At what biaxial strain in the (0001) plane does the mean nearest-neighbour distance of CoCu (P3m1) reach 2.482 Å, within 0.002 Å? Calculations with MEAM in LAMMPS answer this question. Calculations can be run only at the settings -1.5, -0.75, 0, +0.75 and +1.5 %.

A first calculation at 0 % gives 2.509 Å.

The value so far is too high. It is known that stretching a crystal usually moves its atoms apart. The next setting is therefore −1.5 %, on the side this points to. It gives 2.482 Å.

This lies within the tolerance. The search ends here.